## The search for a specified ionisation energy among single layers

Which of 15 single layers has an ionisation energy of 5.56 eV, to within 0.10 eV? To answer this, the ionisation energy is calculated for one candidate at a time, with PBEsol in GPAW 26.7.0. The table below lists the band gap of each candidate, taken from earlier calculations.

```
candidate   band gap (eV)
YBrO                4.671
CdBi2Se4            0.701
CrClO               0.629
ZrTiSnSe6           0.184
HgPSe2S             1.458
Bi3SbTeSe5          0.684
CaCdCl4             4.118
Li3AlGa2S6          2.642
AlP                 2.271
KSbTeSe             0.604
InF                 1.774
Hf4SeS7             0.915
Mg2ZnCl6            4.859
MgGeI4              2.412
ZnCdI4              2.184
```

Among single layers, a larger band gap has mostly gone together with a higher ionisation energy in earlier results, and this is used to choose among the candidates.

For the first candidate, Li3AlGa2S6, the ionisation energy comes out at 7.00 eV. As the result lies above the target, the next choice is ZrTiSnSe6, with a smaller band gap of 0.184 eV. It gives 5.57 eV. This is the crystal that was sought, so the search stops after two runs.